The volume per atom of crystals of space group P4/mmm that contain sulfur compared with a target value

Which of 8 crystals of space group P4/mmm that contain sulfur has a volume per atom of 29.02 Å³, within 0.40 Å³? The volume per atom is calculated for one candidate at a time, with PBE in VASP 6.6.1. Below, the mean atomic mass, already known for every candidate, is listed.

| candidate | mean atomic mass (u) |
|---|---|
| InAgS | 84.92 |
| GaInSeS4 | 55.96 |
| ScGaS | 48.91 |
| RbSnS | 78.75 |
| BaCaS2 | 60.38 |
| Zn2SeS | 60.45 |
| GaS3 | 41.48 |
| Sr2SO | 55.82 |

For crystals of space group P4/mmm that contain sulfur, earlier results indicate that the mean atomic mass and the volume per atom mostly rise together. Candidates were therefore chosen on this basis.

GaInSeS4 is calculated first. A volume per atom of 20.96 Å³ is obtained. A crystal with a higher mean atomic mass is required, as the last value is too low. RbSnS, whose mean atomic mass is 78.75 u, yields 38.44 Å³. Since the value is too high, a candidate with a lower mean atomic mass is chosen. BaCaS2 (60.38 u) gives 29.22 Å³. The target of 29.02 Å³ is matched within the tolerance by this crystal, and the search was closed after three runs.